Target: electron affinity = 3.38 eV ± 0.02 eV. Candidates: 9 films that contain selenium. Method: HSE06@PBE in GPAW 26.7.0, one candidate per run. Structures: relaxed with LDA prior to these calculations. Values of band gap for the candidates, from earlier calculations:

```
candidate	crystal structure	film	band gap (eV)
ZnCd2SeS2(010)	Cm	8.0 Å	2.79
LiSbSe2(010)	Cm	5.6 Å	0.54
MgSnSeS(11-20)	R3m	3.9 Å	3.04
Cd2SeS(100)	Pmn2_1	6.3 Å	2.81
ZnCdSe2(11-20)	P3m1	6.1 Å	2.93
PbSe(110)	rock salt	13.1 Å	1.15
YAgSe2(11-20)	P3m1	6.2 Å	2.20
Zn2TeSe(11-20)	P3m1	6.1 Å	2.93
Zn3SeS2(100)	Imm2	7.6 Å	3.57
```

The choice is guided by earlier results for films that contain selenium, in which a larger band gap was mostly accompanied by a smaller electron affinity. The first run, on LiSbSe2(010), yields 4.22 eV. Since the value lies above the target, YAgSe2(11-20) is chosen for its larger band gap of 2.20 eV. It yields 3.37 eV. With this result the crystal matches the target of 3.38 eV within the tolerance, and the search stops.